Target: a density of 6.78 g/cm³ for Zr2TiN3 (P2_1/m), to within 0.02 g/cm³, by varying the biaxial strain in the (010) plane. Calculations were done with PBEsol in CP2K 2026.2. The settings open to us are limited to -2, -1, 0, +1 and +2 %.

The run at +1 % comes out at 6.68 g/cm³. The current value is too low. As stretching a crystal usually lowers its density, 0 % is the sensible next step, and it gives 6.77 g/cm³. This is close enough to 6.78 g/cm³, and the search ends after two runs.